### Matching the mean nearest-neighbour distance of AgGaS2 (I-42d) to a goal through the biaxial strain in the (110) plane

The question here is at which biaxial strain in the (110) plane the mean nearest-neighbour distance of AgGaS2 (I-42d) reaches 2.3552 Å, within 0.0020 Å. We answer it with r2SCAN calculations in the unnamed plane-wave code. The available settings are limited to -3, -1.5, 0, +1.5 and +3 %.

At +3 %, the first calculation yields 2.3672 Å.

Our current value is too high, and stretching a crystal usually moves its atoms apart. The search therefore moves to 0 %, which gives 2.3539 Å.

This lies within the tolerance around the target of 2.3552 Å, and the search stops after two runs.

To hit 2.3552 Å exactly, interpolation between the runs suggests a setting of about +0.29 %.